Goal: a band gap of 0.72 eV (within 0.01 eV) for WMoSe4 (Pmma), to be reached by adjusting the biaxial strain in the (100) plane. All runs used PBE+D3(BJ) in VASP. Settings available for the runs: -2, -1, 0, +1 and +2 %. Nothing in between could be run.

The first run, at -2 %, gave 0.82 eV. The result of the first run, made at an end of the range of settings, was too high. That left only the settings on one side. -1 % was tried next and gave 0.79 eV. Fitting a straight line to the last two runs gave about +1.3 %. The closest setting on hand, +1 %, was run next and gave 0.74 eV. A straight line through the last two runs reached the target at about +1.8 %. The nearest available setting was +2 %, which gave 0.72 eV. The result lay within the tolerance, so the search stopped there.